# Following the in-plane stress of NaMnAs (P4/nmm) as the biaxial strain in the (110) plane changes, up to the target value

Here the task is to find which biaxial strain in the (110) plane gives NaMnAs (P4/nmm) an in-plane stress of 1.017 GPa, within 0.200 GPa, and PBEsol calculations in VASP do the work. What we have to work with is a fixed set of settings, namely -2.4, -1.2, +1.2 and +2.4 %.

Beginning at −1.2 %, the result is −1.195 GPa.
The value so far is too low, and since more stretching needs more tensile stress, the next setting to try is +1.2 %, which gives 1.026 GPa.
That result is within the tolerance, and the search ends.
Interpolated between the runs, the setting for exactly 1.017 GPa would be about +1.19 %.